I looked for a crystal among 15 crystals that contain niobium whose volume per atom is 12.246 Å³ to within 0.500 Å³, computing one at a time with LDA in SIESTA. For all candidates the mean atomic mass is known already:

| candidate | structure | mean atomic mass (u) |
|---|---|---|
| Li2TaNbO6 | R-3 | 38.4 |
| NbW3TeSe4S3 | Cm | 98.7 |
| K2TaNbO6 | P4/mmm | 44.8 |
| Nb2W2TeSe4S3 | Cm | 91.1 |
| Hf3Nb2N5 | R-3m | 79.1 |
| Nb2Mo2TeSe6S | P3m1 | 84.3 |
| Nb2W | P-3m1 | 123.2 |
| TiNbN2 | P4/mmm | 42.2 |
| NbMo | Cmmm | 94.4 |
| KCaNbWO6 | F-43m | 45.2 |
| NbSn3Se4S4 | Pm | 74.4 |
| NbAgRu2 | Heusler | 100.7 |
| NbMoTeSe3 | P3m1 | 92.2 |
| Nb2AlC | P6_3/mmc | 56.2 |
| Nb2Bi2Te3Se5 | Pm | 115.1 |

For crystals that contain niobium, previous calculations show mean atomic mass and volume per atom mostly rising together: a higher mean atomic mass, a larger volume per atom. The choice follows from that. Starting with Nb2AlC: 14.115 Å³. Since the value is too high, the next candidate is KCaNbWO6, whose mean atomic mass is lower (45.2 u). Result: 12.066 Å³. That is the one, so no further candidates need to be checked.